So, for Ge3I4Br2 (P-3m1): which biaxial strain in the (0001) plane brings its in-plane stress to -0.73 GPa, to within 0.10 GPa? We'll work it out with rev-vdW-DF2, using VASP. We can only run it at -2, -1, +1 and +2 %, so those are the settings to pick from.

We start at -2 % and get -1.01 GPa. We know that more stretching needs more tensile stress. With the current value too low, the sensible next step is +1 %, and that gives 0.45 GPa. A linear estimate based on the last two runs says about -1.4 %. The nearest setting we have is -1 %, giving -0.48 GPa. The target of -0.73 GPa lies between the results for -2 % and -1 %, which are neighbouring settings, but neither one is within the tolerance. The closer of the two is -1 %, at -0.48 GPa. A straight line between the two results would hit the target at about -1.5 %.